It is to be determined at which biaxial strain in the (10-10) plane the volume per atom of ZnCd3SeS3 (R3m) reaches 24.83 Å³, within 0.03 Å³. This is answered by calculations with PET-OMat-S+D3(BJ) in UPET 0.3.1. The available settings are limited to 0, +0.8, +1.6 and +2.4 %, and no runs are possible at other values.

Starting at 0 %, the first result is 24.46 Å³. So far the result is too low. It is known that stretching a crystal usually gives it more volume. The search is therefore moved to +1.6 %, and 24.83 Å³ is obtained. The search therefore ends, the target of 24.83 Å³ having been reached within the tolerance after two runs.